Target: a density of 9.153 g/cm³ for PdGe (Pnma), within 0.080 g/cm³. The setting varied is share of Ge replaced by Si, and each run is carried out with PBEsol in GPAW 26.7.0. Runs are possible at 0, 25, 50, 75 and 100 % and at no other setting.

The search begins with a run at 75 %. The result is 8.116 g/cm³. Too low. A single run cannot indicate the direction of change, so we try 25 % next, which gives 8.986 g/cm³. This moves towards the target without reaching it. Continuing in the same direction, 0 % gives 9.399 g/cm³. Neither 0 % nor 25 % gives a result within the tolerance, although the target of 9.153 g/cm³ lies between their values and no setting exists between them. The best available is 25 % with 8.986 g/cm³. By straight-line interpolation, the target would be reached at about 15 %.